Finding the biaxial strain in its plane that gives TiVTe2Se2 (single layer) a target film height

Which biaxial strain in its plane gives TiVTe2Se2 (single layer) a film height of 3.353 Å, to within 0.007 Å? Runs with PBEsol in VASP 6.6.1 settle the question. Only the settings -2, -1, 0, +1 and +2 % are available for runs.

At 0 %, the first calculation yields 3.320 Å.

Too low, and with only one point you cannot tell the direction. The next run, at -2 %, gives 3.389 Å.

A straight line through the last two runs reaches the target at about -1.0 %. The nearest available setting is -1 %, which gives 3.355 Å.

That meets the target within the tolerance. The search ends here, after three runs.